## Finding the biaxial strain in the (001) plane at which Ba2TiSi2O8 (P4bm) reaches the wanted volume per atom

The question is at which biaxial strain in the (001) plane the volume per atom of Ba2TiSi2O8 (P4bm) reaches 15.642 Å³, within 0.050 Å³. I answer it with MACE-MPA-0 calculations in MACE 0.3.16. Keep in mind that the setup allows 0, +1.5, +3 and +4.5 % and nothing else.

Starting at +4.5 %, I get a value of 16.015 Å³.

At this point the result is too high, and stretching a crystal usually gives it more volume. That points to +3 %, and the run there gives 15.758 Å³.

Since the last step goes the right way without getting there, I try +1.5 %, further on, and get 15.509 Å³.

Although 15.642 Å³ falls between the results for the neighbouring settings +1.5 % and +3 %, neither of them comes within the tolerance, so the search ends without a match. Of the two, +3 % comes closest with 15.758 Å³, and interpolating linearly between them puts the target near +2.3 %.